### Finding the share of Ta replaced by Nb at which Ta2O5 (Cm) reaches a target density

At which share of Ta replaced by Nb does the density of Ta2O5 (Cm) reach 4.748 g/cm³, within 0.200 g/cm³? I answer this with SevenNet-0+D3(BJ) calculations in SevenNet. The settings I can compute are limited to 0, 16.7, 50, 83.3 and 100 %.

I start at 0 % and obtain 8.068 g/cm³.

My first run used the setting at one end of the range, and its result came out too high. That leaves only settings on one side, so I ran 50 % next, which gives 6.366 g/cm³.

The linear estimate from the last two runs is about 98 %. I run the closest setting, 100 %, and get 4.747 g/cm³.

This result lies within the tolerance of the target, and I stop after three runs.